Which pressure gives MgAg (CsCl type) a lattice parameter a of 3.1806 Å? A deviation of up to 0.0060 Å is accepted. The lattice parameter a is calculated with r2SCAN in VASP 6.6.1. Calculations can be done for 0, 2.5, 5 and 10 GPa and for no other setting.

The first setting tried is 2.5 GPa. It yields 3.2641 Å.

So far the result is too high. We know that pressure usually shortens the lattice parameters. That points to 10 GPa, which gives 3.1824 Å. This meets the target, 3.1806 Å, within the tolerance. The search took two runs.